Calculations with PBE+D3(BJ) in GPAW 26.7.0 are used to find, among 11 crystals of space group P2/c, a crystal whose mean nearest-neighbour distance equals 2.5496 Å to within 0.0300 Å. Only one candidate is calculated at a time. For all candidates, the mean atomic mass is available beforehand. The values are listed below.

| candidate | mean atomic mass (u) |
|---|---|
| ZrI4 | 120 |
| TiCl4 | 38 |
| ZrBr4 | 82 |
| HfF4 | 51 |
| SnCl4 | 52 |
| MgCdCl4 | 46 |
| SnF4 | 39 |
| HfI4 | 137 |
| ZrCl4 | 47 |
| HfCl4 | 64 |
| ReCl4 | 66 |

In earlier results for crystals of space group P2/c, the mean atomic mass and the mean nearest-neighbour distance mostly increase together. This relation, limited to crystals of space group P2/c, served as a guide in the search.

The search is started with HfCl4, which gives 2.3847 Å. Since the value is too low, the search moves to a higher mean atomic mass. For ZrBr4, with 82 u, 2.5512 Å is obtained. As this value lies within the tolerance of the target, the search among the crystals was concluded with this candidate.